The task is to find a crystal with a mean nearest-neighbour distance of 2.6028 Å, within 0.0300 Å, among 11 crystals that contain zirconium. The mean nearest-neighbour distance of each candidate is computed separately with SevenNet-0 in SevenNet. The table lists the known mean atomic mass of every candidate.

```
candidate,mean atomic mass (u)
BaSrZr2O6 (I-42m),50.3
Zr2GeO6 (Immm),39.0
Zr3HfSe8 (Amm2),90.3
Ca3ZrHf2O9 (P4/mmm),47.5
ZrSn3O6 (P4/mmm),54.3
CaZrO3 (P4mm),35.9
ZrHfGe2O6 (R3m),51.1
ZrNiGe2 (Pmn2_1),73.8
Zr4Se3S5 (Cm),63.5
ZrTiO4 (P-4m2),33.8
Zr2V2WMo (C2/m),94.0
```

For crystals that contain zirconium, earlier results indicate that the mean nearest-neighbour distance is mostly larger where the mean atomic mass is higher. The choice of candidates follows this trend. For BaSrZr2O6, the first candidate, the calculation gives 2.2480 Å. This is too low, so a crystal with a higher mean atomic mass is tried next: Zr4Se3S5, whose mean atomic mass is 63.5 u. It gives 2.6083 Å. The condition is satisfied, and the search is complete after two runs.